Target: a formation energy of -1.584 eV/atom, with a tolerance of 0.100 eV/atom, from a pool of 10 crystals that contain zirconium. We calculate candidates one by one with PBEsol in Quantum ESPRESSO 7.5.

We already have the mean nearest-neighbour distance for all candidates from earlier calculations. Here they are.

```
candidate           mean nearest-neighbour distance (Å)
ZrHf2C2N (P2/m)                                   2.277
ZrGa12 (Fm-3m)                                    2.454
Zr2HfTiO8 (C2/m)                                  2.012
Zr3Hf4N7 (R-3m)                                   2.244
ZrTa2 (I4/mmm)                                    2.843
Zr4HfN5 (R-3m)                                    2.261
CaLi2ZrS4 (Pc)                                    2.544
Zr4P3N (Pm-3m)                                    2.547
Zr2TiSiO8 (C2/m)                                  1.884
ZrTiPb2O6 (P4/mbm)                                2.124
```

Among crystals that contain zirconium, a larger mean nearest-neighbour distance has mostly gone with a higher formation energy in earlier results. That guides which candidate we try. The first candidate is Zr4P3N, and its formation energy comes out as -1.318 eV/atom. Too high, which points to a smaller mean nearest-neighbour distance. CaLi2ZrS4, at 2.544 Å, gives -1.649 eV/atom. That is close enough to -1.584 eV/atom. This crystal is the answer, and the search took two runs.